**Crystals of two elements: finding a crystal by its maximum zone-centre phonon frequency without LO shift**

Among 9 crystals of two elements, find one with a maximum zone-centre phonon frequency without LO shift of 241.7 cm⁻¹ to within 20.0 cm⁻¹. Each candidate needs its own PBE calculation in GPAW 26.7.0. Earlier calculations give the volume per atom of each candidate. They are listed below.

| candidate | structure | volume per atom (Å³) |
|---|---|---|
| ScAg2 | I4/mmm | 18.975 |
| LaSb | rock salt | 35.029 |
| RuAs2 | Pnnm | 17.170 |
| TaNb3 | Fm-3m | 18.114 |
| Au2S | Pn-3m | 25.688 |
| ZrH2 | fluorite | 9.207 |
| AlIr | CsCl type | 13.744 |
| TaB2 | P6/mmm | 9.218 |
| MgIn | P4/mmm | 23.328 |

We use a rule from earlier results for crystals of two elements. A larger volume per atom usually comes with a lower maximum zone-centre phonon frequency without LO shift. This guides the choice. ZrH2 comes first. Its maximum zone-centre phonon frequency without LO shift is 1210.9 cm⁻¹. That is too high. So we pick a crystal with a larger volume per atom: Au2S, whose volume per atom is 25.688 Å³. It gives 382.8 cm⁻¹. Too high. The next candidate should have a larger volume per atom. We take LaSb (35.029 Å³), which gives 117.6 cm⁻¹. After three runs, the search stops without finding the crystal. The results and the guiding rule point to a volume per atom between 25.688 Å³ and 35.029 Å³. No candidate left untried lies in that interval. The nearest was LaSb, with 117.6 cm⁻¹.